Finding a crystal with a given isotopically pure lattice thermal conductivity at 300 K among crystals that contain magnesium

I wanted to find which of 13 crystals that contain magnesium has an isotopically pure lattice thermal conductivity at 300 K of 4.9 W/(m K), within 0.6 W/(m K), calculating the isotopically pure lattice thermal conductivity at 300 K for one candidate at a time with PET-OMAD-S in UPET 0.3.1.

Known mean atomic mass of the candidates:

| candidate | structure | mean atomic mass (u) |
|---|---|---|
| Mg3NF3 | Pm-3m | 21 |
| Mg2CdS3 | I-4m2 | 43 |
| Mg3ZnGe2O8 | R-3m | 29 |
| Mg3ZnO4 | R-3m | 25 |
| MgCdO2 | Pmmn | 42 |
| Ca2MgSe3 | P-3m1 | 57 |
| CaMgO2 | R-3m | 24 |
| Mg3Zn2O5 | Immm | 28 |
| Mg2SiO4 | spinel | 20 |
| BaMg2As2 | P-3m1 | 67 |
| MgHg2Te3 | P3m1 | 135 |
| Ca2MgS3 | P-3m1 | 33 |
| SrMg2As2 | P-3m1 | 57 |

Among crystals that contain magnesium, earlier results indicate that a higher mean atomic mass usually comes with a lower isotopically pure lattice thermal conductivity at 300 K. This tells me which candidate to try.

I started with MgCdO2 and obtained 5.7 W/(m K). Since the value exceeds the target, I took Mg2CdS3, whose mean atomic mass is higher at 43 u. The result was 8.8 W/(m K). Against the rule of thumb, Mg2CdS3 moved away from the target. Since the mean atomic mass does not decide everything, I carried on. To bring the value down, I picked Ca2MgSe3, with a higher mean atomic mass (57 u), and got 6.7 W/(m K). From a straight line through the last two results, the target lies at a mean atomic mass of about 69 u. The run for BaMg2As2, the nearest remaining candidate at 67 u, gave 4.7 W/(m K). With this result inside the tolerance, I have found the crystal, after four runs.